A value of the thickness of a film with (110) faces is looked for at which the ionisation energy of GaAs (zinc blende) lies within 0.003 eV of 5.196 eV. The calculations are done in GPAW with r2SCAN. For this question, the settings at which runs can be carried out are 6, 8, 10.1 and 12.1 Å, and no others.

First, the calculation is run at 10.1 Å, giving 5.203 eV. Here the result lies too high. To find out which way to go, a second run is needed, and it is made at 6 Å. A value of 5.290 eV is obtained. The value has moved away from the target. The setting is therefore changed in the other direction, to 12.1 Å, where 5.195 eV is obtained. The required accuracy has been reached, and the search is finished with three runs.